### Share of Si replaced by V needed for a given maximum gap near the Fermi level in MgZnSi2O6 (R3)

Search over share of Si replaced by V for MgZnSi2O6 (R3). Target maximum gap near the Fermi level: 2.28 eV ± 0.03 eV. Method PBEsol, program VASP. The available settings are 0, 7.14, 12.5 and 25 %, and no others can be run.

At 0 % the result is 4.56 eV. Run one sat at the edge of the available settings and came out too high. With one side left to search, 7.14 % is next. Result: 2.36 eV.

Continuing past the last setting, 12.5 % gives 2.28 eV. That meets the target of 2.28 eV within tolerance. Search closed after three runs.

The table gives all runs described here, in chronological order.

```
share replaced (%)  max. gap near the Fermi level (eV)
0                                                 4.56
7.14                                              2.36
12.5                                              2.28
```